Runs with PBEsol in the unnamed code are to find the share of P replaced by As at which the lattice parameter c of Al3InP4 (I-42m) is 11.212 Å, within 0.020 Å. Choice of setting is restricted to 0, 25, 50, 75 and 100 %.

Run 1, at 75 %, gives 11.420 Å. Too high, and the direction is not yet known, so a second run at 100 %: 11.529 Å.

The last two points, joined by a straight line, give about 27 %. Closest available is 25 %, giving 11.214 Å. This lies within tolerance. No further runs are needed.